Finding a crystal with the wanted density of states near the Fermi level among crystals that contain tungsten

Which of 9 crystals that contain tungsten has a density of states near the Fermi level of 0.77 states/eV per atom, within 0.02 states/eV per atom? We calculate the density of states near the Fermi level one candidate at a time with PBEsol in SIESTA. From earlier calculations, the mean nearest-neighbour distance is already known for every candidate:

| candidate | mean nearest-neighbour distance (Å) |
|---|---|
| TiWPC (P-6m2) | 2.23 |
| MnWAsP (P3m1) | 2.38 |
| WB2 (P6/mmm) | 1.97 |
| Ru2W3Mo (Amm2) | 2.69 |
| TaWC2 (R-3m) | 2.19 |
| Ta3AgPtW3 (Pmmm) | 2.76 |
| RuW2MoC4 (Pmm2) | 2.17 |
| V2W3 (C2/m) | 2.61 |
| Ba2NiWSe6 (Fm-3m) | 2.66 |

Past results for crystals that contain tungsten point the way: a larger mean nearest-neighbour distance has mostly come with a higher density of states near the Fermi level, and the choice follows from that.

The first candidate is V2W3, and its density of states near the Fermi level comes out as 0.64 states/eV per atom. That is too low, so a crystal with a larger mean nearest-neighbour distance is next: Ta3AgPtW3, whose mean nearest-neighbour distance is 2.76 Å. It gives 0.83 states/eV per atom. The linear estimate from the last two results is a mean nearest-neighbour distance of about 2.71 Å. We take Ru2W3Mo, at 2.69 Å the nearest one left, and get 0.82 states/eV per atom. The value lies above the target, and Ba2NiWSe6, whose mean nearest-neighbour distance of 2.66 Å is smaller, is tried next. The result is 0.71 states/eV per atom. The search stops here without a match. Going by the results so far and the rule that guided the search, the crystal we are after should have a mean nearest-neighbour distance between 2.66 Å and 2.69 Å, but none of the candidates not yet tried falls in that range. The closest result came from Ru2W3Mo, at 0.82 states/eV per atom. This took four runs in total.